In this example we search among 11 crystals of space group Pm. The goal is a shear modulus of 13.9 GPa, within 2.0 GPa. We run SevenNet-0 calculations in SevenNet, one candidate after another. Before we start, let us look at what is known. Earlier calculations provide the volume per atom of each candidate. The table lists them.

```
candidate       volume per atom (Å³)
Mg6Zn3CdO10                     10.2
Co2Ni2Si3Ge                     12.3
Ga3In3Sb3As2P                   29.3
Fe2CoNiPt3Rh                    13.4
GeSn5N8                         16.6
Ba2Ca2Li3MgZn4                  26.4
Co3IrSi3Ge                      12.7
Ag2PdSn                         18.4
Ti2TaPd3SiGe2                   15.7
Pd4PtRuSi3                      14.5
HfSi5N8                         11.6
```

Earlier work on crystals of space group Pm gives us a hint. If the volume per atom is larger, the shear modulus is mostly lower. We follow this hint when choosing. The first candidate is Mg6Zn3CdO10. Its shear modulus comes out as 65.4 GPa. This result is too high. So we pick a crystal with a larger volume per atom. We choose Ba2Ca2Li3MgZn4, whose volume per atom is 26.4 Å³. It gives 7.0 GPa. This result is too low. So we pick a crystal with a smaller volume per atom. We choose Ag2PdSn, whose volume per atom is 18.4 Å³. It gives 14.1 GPa. That is a match. The crystal meets the target of 13.9 GPa, and the search ends after three runs.